On the degree of spin polarisation near the Fermi level of crystals that contain selenium and the choice of a crystal with a set value

To find which of 11 crystals that contain selenium reaches a degree of spin polarisation near the Fermi level of 37.7 % to within 2.0 %, candidates were calculated in turn using LAK as implemented in VASP. The underlying structures are those obtained from an earlier relaxation with PBE+D3(BJ).

For all candidates, the mean atomic mass is known beforehand, as shown below.

```
candidate,structure,mean atomic mass (u)
VPtSe4,P2/m,94
Re2TeSeS2,P3m1,107
Cr4Te3Se,P4mm,84
Fe4Te3Se,P4mm,86
Mn4Te3Se,P4mm,85
TaReSe2S2,P-6m2,98
VMo2Se3S3,P3m1,64
VMoSe2S2,P3m1,61
VBiSe4,P-6m2,96
TiReSe2S2,P-6m2,76
VWSe4,P-6m2,92
```

Among crystals that contain selenium, a higher mean atomic mass has in earlier results mostly gone with a lower degree of spin polarisation near the Fermi level, which served as a guide in choosing the next candidate.

The initial candidate, Fe4Te3Se, has a calculated degree of spin polarisation near the Fermi level of 0.8 %. The value being too low, the search turns to VMo2Se3S3, which has a lower mean atomic mass (64 u). Its calculated value is 57.3 %. A straight line through the last two results puts the target at a mean atomic mass of about 72 u. Of the remaining candidates, TiReSe2S2 comes closest with 76 u, and it gives 96.6 %. The outcome for TiReSe2S2 runs counter to the expected trend, so the mean atomic mass cannot be the sole guide. As the value is above the target, Mn4Te3Se is chosen next for its higher mean atomic mass of 85 u, and it gives 38.2 %. This crystal is therefore the one that was sought, and the search ended there.